Our goal is a crystal with an elastic constant C33 of 340.11 GPa, within 10.00 GPa, chosen from 12 crystals of three elements. The calculations use PET-OMat-S in UPET, and we run them for one candidate at a time. For each candidate, the mean nearest-neighbour distance is already known from earlier calculations. The table that follows lists them.

```
candidate	mean nearest-neighbour distance (Å)
TaVO4 (P-42_1m)	1.983
Zr2FeNi3 (R-3m)	2.598
Fe2Co3Pt (P-3m1)	2.453
Li2InPb (P6_3/mmc)	2.939
KIrS2 (P-3m1)	2.612
ZrGeN2 (R-3m)	2.305
TiNb4Ru5 (P4/mmm)	2.726
V3MoC2 (P-3m1)	2.043
CrFe3Si4 (R3)	2.277
CoNiW4 (R-3m)	2.401
Sc5RuN6 (P-3m1)	2.225
Nb2AgRu3 (R-3m)	2.704
```

Let us use what is already known about crystals of three elements. For these crystals, earlier results show that a larger mean nearest-neighbour distance mostly comes with a lower elastic constant C33, and this helps us decide which candidate to try.

The first candidate is KIrS2. Its elastic constant C33 comes out as 100.92 GPa.

Too low, so next comes TaVO4 with a smaller mean nearest-neighbour distance of 1.983 Å, giving 377.57 GPa.

From a straight line through the two most recent results, we aim for a mean nearest-neighbour distance of about 2.068 Å. The nearest candidate left is V3MoC2, at 2.043 Å, and the calculation gives 367.98 GPa.

The last two results define a straight line, and that line meets the target at a mean nearest-neighbour distance of about 2.217 Å. Of the remaining candidates, Sc5RuN6, with 2.225 Å, is the best match. It gives 334.86 GPa.

This lies close enough to 340.11 GPa, so the search ends with this crystal after four runs.